This search asks which of 14 films with (110) faces has an electron affinity of 4.53 eV to within 0.10 eV. Candidates are calculated one by one with r2SCAN, using GPAW.

From earlier calculations, the candidates have the following mean nearest-neighbour distances.

| candidate | crystal structure | film | mean nearest-neighbour distance (Å) |
|---|---|---|---|
| Li2Se(110) | antifluorite | 8.5 Å | 2.53 |
| CsNa2Bi(110) | Heusler | 8.6 Å | 3.41 |
| MgSnAs2(110) | I-42d | 8.6 Å | 2.57 |
| AlAs(110) | zinc blende | 4.0 Å | 2.39 |
| LiI(110) | rock salt | 6.4 Å | 2.92 |
| CuBr(110) | zinc blende | 8.1 Å | 2.39 |
| BAs(110) | zinc blende | 11.8 Å | 2.04 |
| GaAs(110) | zinc blende | 10.1 Å | 2.44 |
| TiRhAs(110) | half-Heusler | 4.1 Å | 2.39 |
| Cs2IBr(110) | P4/mmm | 15.5 Å | 3.78 |
| InCuSe2(110) | I-42d | 4.1 Å | 2.44 |
| SrS(110) | rock salt | 12.7 Å | 2.94 |
| CsCl(110) | CsCl type | 8.4 Å | 3.56 |
| BSb(110) | zinc blende | 7.4 Å | 2.22 |

In earlier results for films with (110) faces, a larger mean nearest-neighbour distance usually came with a smaller electron affinity. The search makes use of this. For CuBr(110), the first candidate, the electron affinity is 3.60 eV. Since the value is too low, we move to BAs(110), which has a smaller mean nearest-neighbour distance (2.04 Å). The result is 4.89 eV. From the last two results, a linear estimate suggests a mean nearest-neighbour distance of about 2.14 Å. We take BSb(110), the nearest remaining crystal at 2.22 Å, and get 4.56 eV. This crystal meets the target of 4.53 eV, so the search stops after three runs.